I sought, among 11 crystals that contain silver, a crystal with a density of 11.75 g/cm³ within 0.10 g/cm³. The density was computed with EAM in LAMMPS, one candidate at a time. For each candidate the mean atomic mass is already known. It is listed in the following table.

| candidate | structure | mean atomic mass (u) |
|---|---|---|
| AgAuPt2 | C2/m | 173.75 |
| Co5Cu2Ag | Pm | 66.20 |
| Co2AgPd | P-6m2 | 83.04 |
| Cu4AgPt | Pm | 92.86 |
| AlCu4Ag | Pm | 64.84 |
| AgMo7 | Im-3m | 97.44 |
| Cu4Ag | C2/m | 72.41 |
| TiTaAg2 | P-6m2 | 111.14 |
| AgPd3 | Cu3Au type | 106.78 |
| CoCuAg2 | R3m | 84.55 |
| CuAg | CsCl type | 85.71 |

In earlier results for crystals that contain silver, the mean atomic mass and the density have mostly risen together, a higher mean atomic mass going with a higher density. I follow this trend in picking the next candidate. The search starts with CuAg. Its density is 9.62 g/cm³. This is too low, so I turned to a crystal with a higher mean atomic mass: AgPd3, whose mean atomic mass is 106.78 u. It gives 11.69 g/cm³. That matches the target of 11.75 g/cm³, and the search among the crystals is complete.